The question is at which biaxial strain in the (0001) plane the density of PtS2 (CdI2 type) reaches 8.61 g/cm³, within 0.01 g/cm³. We answer it with LDA calculations in SIESTA 5.4.2. Only the settings -1, 0, +1 and +2 % can be used here, so any value in between has to be judged from these runs.

We start at 0 %. This gives 8.72 g/cm³. The current value is too high, and stretching a crystal usually lowers its density. This points to +2 % as the next setting. The run gives 8.61 g/cm³. That result is close enough to the target, and the search ends.